This search finds the strain along [010] under uniaxial stress that brings the minimum direct gap of Na2SeO4 (Cmcm) to 5.607 eV, with a tolerance of 0.004 eV. All runs were done with HSE06@PBE in GPAW. The structures used here were first relaxed with r2SCAN. The tabulated values were then calculated on those fixed structures. Only the settings -1.5, -0.75, 0, +0.75 and +1.5 % can be used here, so any value in between has to be judged from these runs.

Starting at 0 %, we obtain 5.655 eV.

Since the value is too high and one run says nothing about direction, we add a run at −1.5 %, which yields 5.694 eV.

A linear estimate from the last two runs puts the target near +1.85 %. We run at +1.5 %, the closest available setting, and get 5.610 eV.

This falls inside the tolerance, so no further runs are needed. In total the search took three runs.

The runs described above are listed here in the order in which they were carried out.

| strain (%) | minimum direct gap (eV) |
|---|---|
| 0 | 5.655 |
| −1.5 | 5.694 |
| 1.5 | 5.610 |